At what strain along the line at right angles to a shortest lattice vector under uniaxial stress does the mean nearest-neighbour distance of Ga2InTeSe2 (single layer) reach 2.5120 Å, within 0.0005 Å? Calculations with LDA in CP2K 2026.2 answer this. Calculations can be done for 0, +1, +2 and +3 % and for no other setting.

Start at 0 %. This gives 2.5083 Å. The value so far is too low. Since stretching a crystal usually moves its atoms apart, the next setting is +1 %. It gives 2.5118 Å. The target is 2.5120 Å, and this result lies within the tolerance. We stop here.